# Finding a crystal with a wanted Fermi velocity among crystals of space group Immm

Using LDA in VASP, we will calculate the Fermi velocity of 10 crystals of space group Immm one by one until we find one at 3.90 ×10⁵ m/s, allowing a deviation of 0.10 ×10⁵ m/s. Before we start, let's look at the volume per atom of each candidate, as found in earlier calculations.

```json
[
  {"candidate": "VMo3", "volume per atom (Å³)": 14.466},
  {"candidate": "NiCu2", "volume per atom (Å³)": 10.588},
  {"candidate": "MgAg2", "volume per atom (Å³)": 16.592},
  {"candidate": "NiIr2", "volume per atom (Å³)": 12.759},
  {"candidate": "WMo3", "volume per atom (Å³)": 15.234},
  {"candidate": "TiMo3", "volume per atom (Å³)": 14.999},
  {"candidate": "NbMo3", "volume per atom (Å³)": 15.575},
  {"candidate": "VNi2", "volume per atom (Å³)": 10.673},
  {"candidate": "NiRu2", "volume per atom (Å³)": 12.185},
  {"candidate": "HfSi2", "volume per atom (Å³)": 15.443}
]
```

Among crystals of space group Immm, those with a larger volume per atom have mostly shown a higher Fermi velocity in earlier results. That rule guides the choice here.

To start, we calculate VMo3 and obtain 6.76 ×10⁵ m/s. That is too high, so next is a crystal with a smaller volume per atom: NiRu2, at 12.185 Å³. It gives 3.94 ×10⁵ m/s. This is the crystal we were looking for, so the search is finished.